I tried to identify which of 11 films with (110) faces that contain sulfur has an ionisation energy matching 6.32 eV within 0.08 eV. For this I ran r2SCAN calculations in VASP, one candidate at a time. The crystal structures used here had already been relaxed with PBEsol. The following table shows the band gap of the candidates, as known from earlier calculations.

\begin{tabular}{lrrr}
\hline
candidate & crystal structure & film & band gap (eV) \\
\hline
CaSO4(110) & F-43m & 9.0 Å & 4.9 \\
Zr3Sn3Te2S10(110) & – & 8 Å, Te at the surface & 0.5 \\
MgS(110) & rock salt & 20.1 Å & 2.3 \\
Hg2SeS(110) & – & 9 Å, S at the surface & 0.8 \\
TiSnS4(110) & Imma & 12.5 Å & 0.7 \\
Zn2SO(110) & P4/mmm & 9.5 Å & 1.1 \\
CsRbPt3S4(110) & Fmm2 & 5.5 Å & 0.4 \\
ZrSnS4(110) & – & 8 Å, S at the surface & 1.2 \\
Pb2SeS(110) & P4/mmm & 6.0 Å & 1.8 \\
AlAgS2(110) & I-42d & 9.9 Å & 2.5 \\
Pb2TeS(110) & P4/mmm & 9.4 Å & 0.4 \\
\hline
\end{tabular}

I chose the next candidate based on earlier results for films with (110) faces that contain sulfur, where a larger band gap usually comes with a higher ionisation energy.

The first candidate I calculated was Pb2TeS(110), and its ionisation energy came out as 4.32 eV. Because the result was too low, I looked for a larger band gap and chose AlAgS2(110) at 2.5 eV. I got 6.26 eV. So this is the crystal I was searching for, and I stopped at this point.